We want the shear strain between [11-20] and [1-100] at which SnS2 (CdI2 type) has a band gap of 1.010 eV, to within 0.010 eV. To find it we run rev-vdW-DF2 in Quantum ESPRESSO 7.5 at several settings. Calculations can be done at 0, +1.5, +3 and +4.5 %, and at no other setting.

Our first setting is 0 %. It gives 1.130 eV. With the first run at an end of the range and its value too high, there is just one side left to search. Next in line is +1.5 %, giving 1.067 eV. Drawing a straight line through the last two points puts the target near +2.9 %. So we go to +3 %, which gives 1.003 eV. That meets the target of 1.010 eV within the tolerance, so no further runs are needed.